The aim is to find the share of O replaced by Br at which the distance to the site's neighbours of TaWO4 (Cmmm) reaches 2.537 Å, to within 0.030 Å. Calculations with PBEsol in VASP 6.6.1 are used for this. No settings other than 0, 6.25, 12.5 and 25 % are available for calculation.

First run: 2.598 Å at 25 %. Too high at the first, end-of-range setting. That leaves settings on one side only. The next, 12.5 %, gives 2.466 Å. The search ends without a match. The target of 2.537 Å falls between the results for neighbouring settings 12.5 % and 25 %, yet both miss the tolerance. 25 % comes closest, with 2.598 Å, and linear interpolation puts the target near 19.2 %.